### Search for a target mean nearest-neighbour distance among crystals that contain oxygen

Among 13 crystals that contain oxygen, a crystal with a mean nearest-neighbour distance of 2.33 Å, within 0.01 Å, is sought. Candidates are calculated one after another with optB86b-vdW, using VASP 6.6.1. The mean atomic mass is already known for each candidate and is listed in the following table.

| candidate | structure | mean atomic mass (u) |
|---|---|---|
| Al3Ga3WO12 | R3 | 35.0 |
| PbO | P4/nmm | 111.6 |
| SrHfO3 | cubic perovskite | 62.8 |
| KWO3 | cubic perovskite | 54.2 |
| LaYV2O8 | I-4 | 38.1 |
| MgScGaO4 | R3m | 29.0 |
| CoPtSeO | R3m | 87.2 |
| BaTiO3 | R3m | 46.6 |
| CdBiClO2 | P2_1/m | 77.8 |
| HfO2 | rutile | 70.2 |
| HfPbO3 | P4mm | 86.7 |
| Zn2CdO3 | Imm2 | 48.5 |
| LiWO3 | cubic perovskite | 47.8 |

Earlier results show a trend for crystals that contain oxygen: those with a higher mean atomic mass mostly have a larger mean nearest-neighbour distance. Candidates are chosen with this in mind. The first candidate is HfO2, with a calculated mean nearest-neighbour distance of 2.08 Å. To bring the result up, a candidate with a higher mean atomic mass is needed. The next calculation is for CoPtSeO, with a mean atomic mass of 87.2 u, and gives 2.07 Å. The result for CoPtSeO departs from the expected trend and lies further from the target. This indicates that the mean atomic mass alone does not govern the outcome. The search proceeds nonetheless. Since the value falls short of the target, the next candidate should have a higher mean atomic mass. The calculation for PbO, whose mean atomic mass is 111.6 u, gives 2.34 Å. The result matches the target of 2.33 Å within the tolerance, so this crystal is the one sought, found after three runs.